Pressure as a means to set the volume per atom of Al2Co (Cmmm)

The aim here is to find the pressure that gives Al2Co (Cmmm) a volume per atom of 11.60 Å³, within 0.05 Å³. All runs use LDA, in VASP. Runs are available only at 0, 5, 10 and 15 GPa.

A first run is made at 15 GPa. The result is 11.29 Å³. The result so far is too low. Since pressure lowers the volume per atom, the next setting is 5 GPa. It gives 11.88 Å³. A straight line through the last two runs reaches the target at about 9.7 GPa. The nearest setting available is 10 GPa. It gives 11.57 Å³. This meets the target of 11.60 Å³ within the tolerance. The search is complete.